Calculations with PW91 in SIESTA seek the biaxial strain in the (0001) plane at which the minimum direct gap of SiO2 (P3_121) equals 6.046 eV, within 0.006 eV. The possible settings are -2.4, -1.2, 0, +1.2 and +2.4 %. Values between them were not calculated.

The search starts at 0 %. This gives 6.025 eV.

This is too low. One run does not show which way to go. A second run is made at +2.4 %. It gives 5.953 eV.

By a linear estimate, the target lies at about -0.7 %. The run is made at -1.2 %, the nearest possible setting. It yields 6.044 eV.

This is within the tolerance, and the search ended.